## Selection of point defects in crystals that contain sulfur by maximum gap near the Fermi level

This memo describes a search among 11 point defects in crystals that contain sulfur for one with a maximum gap near the Fermi level of 1.337 eV, within 0.040 eV. Candidates are calculated one by one with r2SCAN+rVV10 in VASP 6.6.1. Earlier calculations provide the distance to the site's neighbours for each candidate. These values are given in the following table.

```
candidate	crystal structure	defect	mean distance to neighbours (Å)
WSeS	P-6m2	Cl-doped, cell of 24 atoms	2.5500
Se5S	P1	10% Sb	2.6455
WMo3Te4S4	Pm	Ta-doped, cell of 24 atoms	2.6029
Ge4TeSeS2	Pm	6.25% Ga	2.6874
Te4S5	P1	25% Sb	2.4804
PdGeS3	C2/m	16.7% Pt	2.3285
WMoSe2S2	P-6m2	Sb-doped, cell of 24 atoms	2.7343
GeSb2S4	R3m	Se-doped, cell of 28 atoms	2.7760
HfS2	CdI2 type	Co-doped, cell of 27 atoms	2.3559
GeSb2Te2S2	R3m	Cu-doped, cell of 28 atoms	3.0206
BeS	zinc blende	12.5% Br	2.4834
```

For point defects in crystals that contain sulfur, earlier results indicate that the maximum gap near the Fermi level is mostly smaller where the distance to the site's neighbours is larger. This trend is used to select the next candidate. The search begins with Sb-doped WMoSe2S2. Its maximum gap near the Fermi level is calculated as 0.786 eV. To raise the result, the next crystal has a smaller distance to the site's neighbours: Cl-doped WSeS, at 2.5500 Å. Its calculation gives 0.605 eV. The calculation for Cl-doped WSeS runs against the rule of thumb, moving the result away from the target. Other influences besides the distance to the site's neighbours must be present. The search continues. With the result too low, a candidate with a smaller distance to the site's neighbours is selected, namely Co-doped HfS2 at 2.3559 Å. It yields 1.250 eV. Using a linear estimate from the last two results, the target corresponds to a distance to the site's neighbours of about 2.3297 Å. PdGeS3 with 16.7% Pt is closest with 2.3285 Å, and its calculation yields 1.313 eV. This crystal matches the target of 1.337 eV within the tolerance. The search ends after four runs.